## A worked example: screening crystals of space group Cm that contain carbon by longitudinal speed of sound

We have 12 crystals of space group Cm that contain carbon, and we want to find one with a longitudinal speed of sound of 6.871 km/s, within 0.200 km/s. The longitudinal speed of sound is calculated with SevenNet-0 in SevenNet, one candidate at a time.

Here are the candidates together with their mean nearest-neighbour distances, taken from earlier calculations.

\begin{tabular}{lr}
\hline
candidate & mean nearest-neighbour distance (Å) \\
\hline
TiSiC2 & 1.94 \\
Si5Ge3SnC3 & 2.05 \\
Si7Ge4C & 2.25 \\
Ag4GeCS6 & 2.13 \\
HfSiC2 & 1.95 \\
WSiC2 & 1.91 \\
NbSi7C8 & 1.90 \\
Ge11C & 2.33 \\
TaNb2C3 & 2.23 \\
TaW2CN2 & 2.18 \\
TaSi5Ge3C3 & 2.03 \\
NbSiC2 & 1.94 \\
\hline
\end{tabular}

When we choose among the candidates, a pattern from earlier results helps. In crystals of space group Cm that contain carbon, those with a larger mean nearest-neighbour distance mostly have a lower longitudinal speed of sound.

Our first choice is HfSiC2, and the calculation gives 5.905 km/s.

Too low, so next comes NbSi7C8 with a smaller mean nearest-neighbour distance of 1.90 Å, giving 9.451 km/s.

To bring the value down, a crystal with a larger mean nearest-neighbour distance is needed. NbSiC2, with a mean nearest-neighbour distance of 1.94 Å, gives 6.875 km/s.

This falls within the tolerance, so the search is complete after three runs, and this crystal is our answer.